## Searching crystals that contain niobium for a target formation energy

PET-OMat-S calculations in UPET, one candidate at a time, are used to find which of 12 crystals that contain niobium has a formation energy of -0.1677 eV/atom to within 0.0400 eV/atom.

The candidates and their mean nearest-neighbour distances, as found in earlier calculations, are as follows.

| candidate | structure | mean nearest-neighbour distance (Å) |
|---|---|---|
| TaNbNi6 | P4/mmm | 2.59 |
| Nb4MoCN4 | R3m | 2.19 |
| HfNbCrN3 | P3m1 | 2.13 |
| Nb6AlPt | Pm-3 | 2.67 |
| HfTiNbN3 | Imm2 | 2.18 |
| Nb2N3 | P-3m1 | 1.86 |
| TaNbCN | Pmma | 2.22 |
| TaNb2V3N6 | Pm | 2.12 |
| Nb6SiPb | Pm-3 | 2.62 |
| TiTa2NbCo8 | P3m1 | 2.48 |
| HfNb2C3 | Immm | 2.27 |
| NbPt2Mo5 | P-4m2 | 2.59 |

Among crystals that contain niobium, a larger mean nearest-neighbour distance has mostly gone with a higher formation energy in earlier results. The search uses this to pick candidates.

1. Run 1, TaNb2V3N6: -1.1495 eV/atom.
2. Too low. Nb6SiPb, whose mean nearest-neighbour distance is 2.62 Å, is larger in mean nearest-neighbour distance and gives -0.0949 eV/atom.
3. Too high, so a crystal with a smaller mean nearest-neighbour distance is next: TaNbNi6 (mean nearest-neighbour distance 2.59 Å). It gives -0.1731 eV/atom.

This crystal meets the target within the tolerance. The search stops here.